# Screening films that contain sodium for a given electron affinity

Which of 10 films that contain sodium has an electron affinity of 1.61 eV, within 0.08 eV? The electron affinity is calculated with HSE06@PBE in GPAW 26.7.0, one candidate at a time. The calculations start from structures already relaxed with PBEsol. The following values of band gap for the candidates come from earlier calculations.

\begin{tabular}{lrrr}
\hline
candidate & crystal structure & film & band gap (eV) \\
\hline
NaSbTeSe(11-20) & R3m & 6.3 Å & 1.09 \\
Na2S(001) & Pnma & 4.2 Å & 2.47 \\
NaLiAsPN4(100) & I-4 & 12.4 Å & 2.25 \\
BaNaP(10-10) & P-62m & 20.4 Å & 1.17 \\
Na2HF(110) & P4/mmm & 9.4 Å & 4.52 \\
Na3LiO2(111) & – & 13 Å, Li at the surface & 3.64 \\
K4NaCl5(010) & Immm & 6.2 Å & 6.13 \\
Na2Zn2S3(010) & P2\_1/c & 7.1 Å & 3.49 \\
Cs2NaBr3(11-20) & P-3m1 & 4.7 Å & 5.16 \\
BaNaBi(10-10) & P-62m & 7.4 Å & 0.70 \\
\hline
\end{tabular}

Among films that contain sodium, a larger band gap mostly goes with a smaller electron affinity, according to earlier results. The choice of candidate follows this.

1. Calculated first, Na2HF(110) gives an electron affinity of 0.69 eV.
2. Too low, so the search moves to a smaller band gap. Na2S(001), at 2.47 eV, gives 1.29 eV.
3. A linear estimate puts the target near a band gap of 1.38 eV, so BaNaP(10-10), the nearest remaining at 1.17 eV, comes next. The result is 1.59 eV.

This crystal meets the target within the tolerance, which ends the search.